Here the aim is to adjust the share of Al replaced by In until the lattice parameter b of Al2AsP (Cm) comes within 0.0400 Å of 11.9345 Å. Each run is a calculation with PET-OMAD-S in UPET. The available settings are limited to 0, 16.7, 50, 83.3 and 100 %, and the answer must be sought among these.

To begin with, we try 0 %, and the result is 11.8255 Å. With the first run at an end of the range and its result too low, the remaining candidates lie on one side. 50 % is run next and gives 12.2586 Å.

A straight line through the last two results reaches the target at about 13 %. The nearest available setting is 16.7 %, which gives 11.9605 Å. With this result the target is met within the tolerance. In total the search required three runs.